**Which of the crystals of space group P4/mmm reaches the wanted bulk modulus?**

This report follows a search among 12 crystals of space group P4/mmm. The target is a bulk modulus of 57 GPa within 5 GPa, and we calculate each candidate with PET-OMAD-S in UPET.

The following table collects the volume per atom of the candidates from earlier calculations.

```
candidate	volume per atom (Å³)
Cs2InAgI6	40.328
CsRbH2	28.545
Sr2AgCBr	24.333
TaNb2Ru3	15.494
SrCa2SbN	23.799
GeSnS2	21.416
Al2Ir	16.864
SbSe3	23.481
Na2HF	13.048
LaYS2	22.547
GaInS2	19.934
MgZn2Cu	14.437
```

The search relies on earlier results for crystals of space group P4/mmm, in which a larger volume per atom mostly comes with a lower bulk modulus. The first candidate is CsRbH2, and its bulk modulus comes out at 13 GPa. The last value lies below the target, so the next candidate needs a smaller volume per atom. We choose SbSe3 (23.481 Å³), which gives 75 GPa. By linear estimate from the last two results, the target lies near a volume per atom of 24.951 Å³. The closest remaining candidate, Sr2AgCBr at 24.333 Å³, gives 45 GPa. To bring the value up, we take SrCa2SbN, a crystal with a smaller volume per atom of 23.799 Å³. The result is 55 GPa. This crystal meets the criterion, and the search closes.